To find which of 11 crystals that contain tin reaches a mean nearest-neighbour distance of 2.5136 Å to within 0.0200 Å, candidates were calculated in turn using PET-OMat-S+D3(BJ) as implemented in UPET. The mean atomic mass of each candidate is already known and is listed in the following table.

```
candidate           mean atomic mass (u)
HfSn3O8 (C2/m)                     55.22
PtSnSe3S (Pm)                      97.13
Sn2Se3S (P3m1)                     84.40
CdCu2SnSe4 (I-42m)                 84.26
SiSnC2 (P3m1)                      42.70
ZnSn3O4 (I4mm)                     60.69
Pt2SnS6 (P-3m1)                    77.91
PtSnSe2S2 (P2/m)                   89.31
SnCl4 (C2/c)                       52.10
SnO2 (P4_2/nmc)                    50.24
ZnSnN2 (R3m)                       53.03
```

The choice was guided by earlier results for crystals that contain tin, in which a higher mean atomic mass usually accompanied a larger mean nearest-neighbour distance. A calculation for SnCl4, the first candidate, yields 2.4120 Å. The result lies below the target, and the search moves to a higher mean atomic mass. For ZnSn3O4 (60.69 u) the calculation yields 2.1012 Å. Against the general tendency, ZnSn3O4 lies further from the target, indicating that other factors besides the mean atomic mass play a part. As the value is below the target, PtSnSe3S is chosen next for its higher mean atomic mass of 97.13 u, and it gives 2.5059 Å. Its result meets the target of 2.5136 Å within the tolerance, which identifies it as the crystal sought.